The target was a minimum direct gap of 2.443 eV for AlGa2P3 (P3m1), with a tolerance of 0.030 eV, and the setting to find was the biaxial strain in the (0001) plane. All runs used G0W0@LDA in ABINIT 10.8.3. The structures were not relaxed in these runs, as that had already been done with PBEsol. I was limited to runs at -1, 0, +1 and +2 %, so no intermediate settings were tried.

At 0 %, the first result was 2.689 eV. The value was above the target, but a single run gave no direction, so I tried -1 % as well. That gave 2.827 eV.

Drawing a straight line through the last two results put the target at roughly +1.8 %, so I ran the closest available setting, +2 %. It gave 2.193 eV. The last two runs, joined by a straight line, pointed to about +0.8 %. The closest setting I could use was +1 %, and it gave 2.440 eV. With that run inside the tolerance, the search was complete after four runs.